At which pressure does the maximum zone-centre phonon frequency without LO shift of K3NaS2O8 (P-3m1) come to 1210 cm⁻¹, to within 2 cm⁻¹? Calculations with PBEsol in VASP 6.6.1 are used to find out. Runs are limited to 0, 2.5, 5, 7.5 and 10 GPa.

The search starts at 5 GPa, with a result of 1188 cm⁻¹. The value is too low, and the direction of change is not yet known, so a second run is made at 0 GPa, giving 1159 cm⁻¹.

Since the step increased the deviation, the setting is moved to the other side, to 10 GPa, giving 1209 cm⁻¹. The result is within the tolerance, so no further runs are needed. Total: three runs.